For BN (zinc blende), which share of N replaced by As brings the mean nearest-neighbour distance to 1.5497 Å, give or take 0.0300 Å? We find out by running HSE06 in the unnamed plane-wave code. Only the settings 0, 25, 50, 75 and 100 % can actually be computed here.

We start at 50 % and get 1.7716 Å. The value is too high, and one run alone does not show the direction, so we add a run at 75 %. Result: 1.8355 Å. Wrong direction. Going to the other side, at 25 %, we get 1.6837 Å. Right direction, too small a step. Going on to 0 % gives 1.5572 Å. That is within the tolerance, so the search ends here after four runs.